Finding the pressure that gives Nb3Pt (Pm-3n) a target mean nearest-neighbour distance

Using PBEsol in VASP 6.6.1, the pressure was adjusted from run to run to bring the mean nearest-neighbour distance of Nb3Pt (Pm-3n) to 2.6313 Å, within 0.0010 Å. The available settings are limited to 0, 2, 4, 6 and 8 GPa.

The search begins at 0 GPa, which yields 2.6390 Å. The value so far is too high. Since pressure usually brings the atoms closer together, the next run used 2 GPa, which gave 2.6313 Å. The value is accepted, being within the tolerance, and the search ends.